The aim is to establish the share of Ni replaced by Ru for which the lattice parameter a of Ni (fcc) lies within 0.0200 Å of 3.7483 Å. To this end, runs at several settings were made with PET-OMat-S in UPET. Only the settings 0, 50, 75 and 100 % are accessible to calculation.

The search begins at 100 %, where the value obtained is 3.8097 Å.
A value that is too high at the extreme setting used first confines the search to one side. Accordingly, the next run is made at 75 % and gives 3.7446 Å.
The deviation from the target is within the tolerance, and the search ends here.